## Selecting a crystal with a target ionisation energy from films that contain carbon

We searched 9 films that contain carbon for a crystal whose ionisation energy equals 4.1 eV to within 0.1 eV, calculating one candidate at a time with PBE in SIESTA. Before the properties were calculated, each structure had been relaxed at the PBEsol level. Values of the band gap from earlier calculations are given for all candidates in the table that follows.

| candidate | crystal structure | film | band gap (eV) |
|---|---|---|---|
| SiC(11-20) | wurtzite | 12.3 Å, H-capped | 2.675 |
| ZrSiC2(10-10) | P6_3mc | 8.6 Å | 0.340 |
| Si5C(100) | I-4m2 | 7.1 Å, H-capped | 0.166 |
| Si3GeSnC3(11-20) | R3m | 6.7 Å | 0.230 |
| CsCNO(100) | Pnma | 7.8 Å | 4.862 |
| Si3Ge2C(100) | I-4m2 | 7.3 Å, H-capped | 0.502 |
| HfSiC2(11-20) | P3m1 | 8.2 Å | 0.484 |
| Li4PC2N3(110) | Amm2 | 4.0 Å | 3.501 |
| Si2GeSnC2(11-20) | P3m1 | 5.2 Å | 0.000 |

Candidates were selected using the trend found earlier for films that contain carbon: a larger band gap mostly came with a higher ionisation energy.

1. A first calculation for CsCNO(100) yielded an ionisation energy of 5.5 eV.
2. As the last result was too high, the search moved to a smaller band gap and took SiC(11-20) (2.675 eV), giving 5.0 eV.
3. The next candidate, Si3Ge2C(100), was chosen for its smaller band gap of 0.502 eV, because the previous value was too high. It gave 4.1 eV.

This matched the target of 4.1 eV within the tolerance, so this crystal was the one being looked for.